**Transverse strain of Mg8SeS7 (P3m1) as a function of strain along [1-100] under uniaxial stress**

Task: find the strain along [1-100] under uniaxial stress at which Mg8SeS7 (P3m1) has a transverse strain of −0.15 % (tolerance 0.03 %). Method: PBE, in VASP. Only the settings -1, -0.5, +0.5 and +1 % are available for calculation.

Starting at +1 %: −0.33 %. The value so far is too low. Since a crystal that is stretched in one direction usually shrinks across it, the next setting is −0.5 %, on the side this indicates. It gives 0.17 %. The linear estimate is about +0.46 %, and the nearest setting available is +0.5 %. It gives −0.17 %. This is within the tolerance, and the search ends.